## Screening films with (110) faces for a target surface energy

The goal is a surface energy of 0.42 J/m², within 0.10 J/m², among 10 films with (110) faces. The candidates are calculated one by one with SevenNet-l3i5+D3(BJ) in SevenNet. The table below collects the mean nearest-neighbour distance for every candidate, taken from earlier calculations.

| candidate | crystal structure | film | mean nearest-neighbour distance (Å) |
|---|---|---|---|
| CsRbClF(110) | P4mm | 12.6 Å | 2.860 |
| AlN(110) | zinc blende | 6.2 Å | 1.830 |
| MgO(110) | rock salt | 4.5 Å | 2.077 |
| RbBr(110) | rock salt | 7.4 Å | 3.440 |
| MgSiAs2(110) | I-42d | 10.5 Å | 2.396 |
| AlAgS2(110) | I-42d | 6.0 Å | 2.276 |
| InCuSe2(110) | I-42d | 4.2 Å | 2.439 |
| HfSiO4(110) | F-43m | 5.9 Å | 1.688 |
| MgTe(110) | zinc blende | 16.1 Å | 2.746 |
| AlSb(110) | zinc blende | 8.7 Å | 2.646 |

To pick candidates, we rely on what earlier results for films with (110) faces show: those with a larger mean nearest-neighbour distance mostly have a lower surface energy. The first candidate is AlSb(110), and its surface energy comes out as 0.68 J/m². Because the result is too high, we choose MgTe(110) next, whose mean nearest-neighbour distance of 2.746 Å is larger. Its value is 0.45 J/m². With this result the search is complete, as this crystal is the one we set out to find.